Calculations with PET-OMat-S in UPET 0.3.1 were used to find which of 14 crystals of space group P-6 has a mean nearest-neighbour distance of 2.576 Å, within 0.030 Å. We calculated one candidate at a time. The candidates and their known mean atomic mass are listed below.

```
candidate    mean atomic mass (u)
LaYH6O6                     23.56
Ti6AlBSb                    49.64
Ti2Co2SiGe                  52.39
Ta2NbC3                     81.81
Y3AgTeSeS3                  75.26
Ca3Hg3As2P                 100.31
Ta3NbV2N6                   68.47
Y3CuTeSeS3                  70.33
Hf3Si3N8                    52.27
Mn6AlBSb                    54.35
Nb3Co3Si2Ge                 64.92
TaNb2V3N6                   50.30
Si3Pb3N8                    58.42
TaVCN                       64.48
```

Earlier results for crystals of space group P-6 show that those with a higher mean atomic mass mostly have a larger mean nearest-neighbour distance. This trend guides the choice of candidates.

1. Mn6AlBSb was calculated first and gave a mean nearest-neighbour distance of 2.303 Å.
2. The last result fell short of the target. We therefore moved to a higher mean atomic mass and calculated Nb3Co3Si2Ge (64.92 u), obtaining 2.460 Å.
3. Drawing a straight line through the last two results gives a mean atomic mass of about 72.73 u for the target. We chose Y3CuTeSeS3, at 70.33 u, and obtained 2.483 Å.
4. A linear estimate based on the last two results points to a mean atomic mass of about 92.21 u. The next candidate was therefore Ca3Hg3As2P, at 100.31 u, which gave 2.933 Å.
5. A linear estimate from the last two results places the target near a mean atomic mass of 76.53 u. The closest remaining candidate is Y3AgTeSeS3 (75.26 u), which gave 2.584 Å.

It is therefore the crystal that was looked for. The search required five runs.